For CrSi2 (P6_222), I look for the pressure at which the volume per atom comes to 11.47 Å³, within 0.01 Å³, using rSCAN in VASP. Keep in mind that the setup allows 0, 1.5, 3 and 4.5 GPa and nothing else.

The first result, at 1.5 GPa, is 11.54 Å³. So far the value comes out too high. I choose 3 GPa next because pressure lowers the volume per atom, and it gives 11.46 Å³. That settles it: 3 GPa gives 11.46 Å³, within range of 11.47 Å³.